Among 14 crystals that contain nickel, one with a mean nearest-neighbour distance of 2.445 Å within 0.008 Å is searched for. Each candidate is calculated in turn with EAM using LAMMPS. The following table gives the mean atomic mass of each candidate, known in advance.

```
candidate	mean atomic mass (u)
Al2NiCuPt (P3m1)	74.3
FeNi9Pt2 (Cmmm)	81.2
CoNi2Pd2 (R3m)	77.8
Al2Ni (antifluorite)	37.6
NiAg7 (Cmmm)	101.7
FeNiCu5Pt (Amm2)	78.4
NiCu4 (C2/m)	62.6
CoNiCu2 (P3m1)	61.2
NiW4 (Fmmm)	158.8
FeNi2Pt3 (P4/mmm)	126.4
Ni2Pd2Pt3 (R3m)	130.8
Co3Ni3Pt (R3m)	78.3
Fe2Ni (cubic Laves)	56.8
Fe2Co3Ni3 (R-3m)	58.1
```

In choosing among the candidates, use is made of the observation that, for crystals that contain nickel, a higher mean atomic mass mostly goes with a larger mean nearest-neighbour distance.

For CoNi2Pd2, the first candidate, the mean nearest-neighbour distance comes out as 2.580 Å. Since the value is too high, Al2Ni is calculated next for its lower mean atomic mass of 37.6 u. The result is 2.442 Å. This crystal is therefore the one that was sought, and the search ends.